**A worked search through films that contain gallium for a given ionisation energy**

Here it is shown how one of 10 films that contain gallium can be found with an ionisation energy within 0.05 eV of 6.04 eV. Each calculation is made with PBEsol in VASP and covers a single candidate. Earlier calculations have provided the mean nearest-neighbour distance of all candidates. They are collected in the following table.

```
candidate,crystal structure,film,mean nearest-neighbour distance (Å)
LaGaO3(001),Pnma,8.3 Å,2.023
GaInTeS(100),Pmn2_1,8.2 Å,2.579
Ga3In2As4P(100),I-4m2,6.1 Å,2.488
Ga5Sb2As2P(11-20),R3m,8.2 Å,2.451
Ga5SbAs2P2(010),Cm,6.0 Å,2.395
Ga2SbAs(11-20),R3m,4.2 Å,2.461
AlGa4Sb5(100),Imm2,8.7 Å,2.642
GaIn2AsP2(010),Imm2,8.2 Å,2.468
AlGaHgO4(11-20),R3m,6.3 Å,1.880
Al2GaN3(100),Cmc2_1,4.7 Å,1.833
```

The choice of candidates can be guided by earlier results for films that contain gallium. In those, the ionisation energy was mostly lower when the mean nearest-neighbour distance was larger.

1. A value of 5.01 eV is obtained for GaIn2AsP2(010), the first candidate.
2. A smaller mean nearest-neighbour distance should bring the value up, so LaGaO3(001) is chosen, with 2.023 Å. Its result is 6.03 eV.

This crystal is therefore the one that was looked for, and the search is complete.